The target is a maximum zone-centre phonon frequency without LO shift of 172.70 cm⁻¹, within 20.00 cm⁻¹, and the candidates are 9 crystals that contain copper. Calculations with PET-MAD-S 1.6+D3(BJ) in UPET are run for one candidate after another.

Before the search begins, the volume per atom of each candidate is taken from earlier calculations and listed in the table that follows.

```
candidate    structure  volume per atom (Å³)
Zn2InCuSe4       I-42m                  23.2
ZnCu2SiSeS3         Cm                  18.3
CuAgF4          P2_1/c                  12.5
BeCu2SiSeS3         Cm                  17.0
ScCuBr2Cl2          Cm                  24.1
Cu2AgPSe4        I-42m                  21.3
CuI             P4/nmm                  25.9
CuBr            P4/nmm                  21.4
CuCl            P4/nmm                  18.6
```

In earlier results for crystals that contain copper, the maximum zone-centre phonon frequency without LO shift mostly falls as the volume per atom rises, so that a larger volume per atom goes with a lower maximum zone-centre phonon frequency without LO shift. The candidates are chosen accordingly.

The first calculation is for Cu2AgPSe4. Its maximum zone-centre phonon frequency without LO shift comes out as 364.08 cm⁻¹. The last result exceeds the target, so CuI is calculated next, with a larger volume per atom of 25.9 Å³. It gives 162.32 cm⁻¹. That meets the target of 172.70 cm⁻¹ within the tolerance, and the search stops after two runs.